# Which biaxial strain in the (010) plane yields the wanted in-plane stress in Na2Cu4S3 (C2/m)

The goal is the biaxial strain in the (010) plane at which Na2Cu4S3 (C2/m) has an in-plane stress of 2.15 GPa, to within 0.20 GPa. Each run uses PBEsol in the unnamed plane-wave code. The choice of setting is limited to -2.4, -1.2, +1.2 and +2.4 %.

At +1.2 %, the result is 1.12 GPa. So far the result is too low. We know that more stretching needs more tensile stress. That points to +2.4 %, which gives 2.19 GPa. The target is 2.15 GPa, and this result lies within the tolerance. We stop here.